Which of the 10 films with (010) faces has an electron affinity of 2.078 eV, within 0.040 eV? We calculate the electron affinity of one candidate after another with HSE06@PBE in GPAW. The geometries were taken from an earlier relaxation with r2SCAN, a method different from the one used here.

We begin from the band gaps obtained in earlier calculations, shown for each candidate in the table that follows.

| candidate | crystal structure | film | band gap (eV) |
|---|---|---|---|
| InAgS2(010) | Pna2_1 | 16.3 Å | 1.9 |
| GeSe2O6(010) | P2_1/c | 7.0 Å | 5.0 |
| AlIn2As2P(010) | Imm2 | 18.7 Å | 1.5 |
| MgCd2Te2Se(010) | Cm | 9.0 Å | 2.5 |
| MgCd2S3(010) | Imm2 | 6.1 Å | 3.1 |
| CaCl2(010) | Pnnm | 6.5 Å | 6.7 |
| GeSnN2(010) | Ima2 | 7.7 Å | 1.9 |
| Ge2TeSe(010) | Cm | 6.1 Å | 1.2 |
| Al2GaAs3(010) | Imm2 | 12.2 Å | 1.7 |
| Al3AsPN(010) | Imm2 | 7.4 Å | 1.5 |

Within films with (010) faces, those with a larger band gap have in earlier results mostly shown a smaller electron affinity, so the band gap serves as a guide when choosing among the candidates. We start with GeSnN2(010) and obtain an electron affinity of 3.041 eV. Since the result is above the target, we turn to a crystal with a larger band gap, namely GeSe2O6(010) (5.0 eV). It gives 3.590 eV. With GeSe2O6(010), the value moved away from the target instead of towards it, which shows that the band gap is not the only factor. We continue the search. Since the result is above the target, we turn to a crystal with a larger band gap, namely CaCl2(010) (6.7 eV). It gives 2.073 eV. We have therefore found the crystal in question and can stop here.